# Finding the strain along [0001] under uniaxial stress that gives ZnCdSeS (P3m1) the wanted minimum direct gap

The target was a minimum direct gap of 1.16 eV for ZnCdSeS (P3m1), with a tolerance of 0.01 eV, and the setting to find was the strain along [0001] under uniaxial stress. All runs used LDA in GPAW. Runs were possible at -3.6, -2.4, -1.2 and 0 % and at no other settings.

I started at 0 %, which gave 1.05 eV. The result from the first run, made at an end setting, was too low. Because no setting existed past that end, the search could only continue in one direction, and -2.4 % gave 1.16 eV. This was within tolerance. The run at -2.4 % gave 1.16 eV, close enough to 1.16 eV, and the search took two runs.